This record addresses the following question: at which biaxial strain in the (0001) plane does the density of Sn2SeS3 (P3m1) reach 4.84 g/cm³, within 0.01 g/cm³? The answer is determined by calculations with PBE+D3(BJ) in Quantum ESPRESSO 7.5. The search is restricted to the computed settings, namely -1, -0.5, 0, +0.5 and +1 %.

At 0 %, the initial calculation yields 4.89 g/cm³.

As stretching a crystal usually lowers its density, and the value obtained so far was too high, the search continued with +0.5 %. The result was 4.86 g/cm³.

From the last two points, a linear estimate puts the target at roughly +0.83 %. The nearest setting is +1 %, where the result is 4.83 g/cm³.

The search is complete. The setting +1 % gives 4.83 g/cm³, within the tolerance.

The table below summarises the runs described above, listed in the sequence in which they were made.

\begin{tabular}{lr}
\hline
strain (\%) & density (g/cm³) \\
\hline
0 & 4.89 \\
0.5 & 4.86 \\
1 & 4.83 \\
\hline
\end{tabular}